# Locating the thickness of a film with (100) faces at which Al3InAs4 (I4/mmm) reaches a target mean nearest-neighbour distance

We search for the thickness of a film with (100) faces at which the mean nearest-neighbour distance of Al3InAs4 (I4/mmm) reaches 2.5943 Å within 0.0003 Å, using PBEsol calculations in GPAW. The available settings are limited to 5.4, 8.1, 10.7 and 13.4 Å.

We start at 5.4 Å and obtain 2.5791 Å.

Because the first run already sits at the end of the available range and its result is too low, the search continues on the one remaining side with 10.7 Å, which yields 2.5943 Å.

This value is within the tolerance, which ends the search.